## Finding the thickness of a film with (001) faces that gives AlAu2 (I4/mmm) a target mean nearest-neighbour distance

This workflow looks for the thickness of a film with (001) faces that brings the mean nearest-neighbour distance of AlAu2 (I4/mmm) to 2.7626 Å, with a tolerance of 0.0009 Å. The calculations use vdW-DF-cx in SIESTA. Runs are available only at the following settings: 4.4, 8.8, 13.1 and 17.5 Å.

Starting at 17.5 Å, the calculation returns 2.7443 Å. With the first run at the edge of the available settings already too low, the search can only continue in one direction. It proceeds to 8.8 Å, where the result is 2.7467 Å. The direction was right, and the next run goes further along it, to 4.4 Å. The result there is 2.7630 Å. That is close enough to the target of 2.7626 Å, and the search stops after three runs.

For reference, the following table gives each run in sequence, as it was performed.

| thickness (Å) | mean nearest-neighbour distance (Å) |
|---|---|
| 17.5 | 2.7443 |
| 8.8 | 2.7467 |
| 4.4 | 2.7630 |